This search looks for a density of states near the Fermi level of 0.26 states/eV per atom, within 0.03 states/eV per atom, among 13 crystals that contain titanium. Each candidate is calculated in turn, using optB86b-vdW in VASP.

Below is the mean nearest-neighbour distance for each candidate. These values come from earlier calculations.

```
candidate   structure  mean nearest-neighbour distance (Å)
HfTiSi4          F222                                2.590
Hf2Ti3CN4        I4mm                                2.122
Ti4AlMo2Sn       R-3m                                2.716
TiAs        NiAs type                                2.598
TiNi4Ge3        Im-3m                                2.545
TiGe2          I4/mmm                                2.748
TiAl5            C2/m                                2.793
TiWPC           P-6m2                                2.243
TiCo        CsCl type                                2.555
ZrTiC2           P2/m                                2.191
Hf2Ti3C2N3     I4/mmm                                2.124
Ti3C2N         I4/mmm                                2.134
TiRh7           Fm-3m                                2.695
```

The search relies on a rule for crystals that contain titanium. From earlier results, those with a larger mean nearest-neighbour distance mostly show a higher density of states near the Fermi level.

First candidate: TiRh7. Result: 0.89 states/eV per atom. The result is above the target. Next is Ti3C2N, whose mean nearest-neighbour distance is smaller, at 2.134 Å. It gives 0.27 states/eV per atom. This crystal is the match. The search took two runs.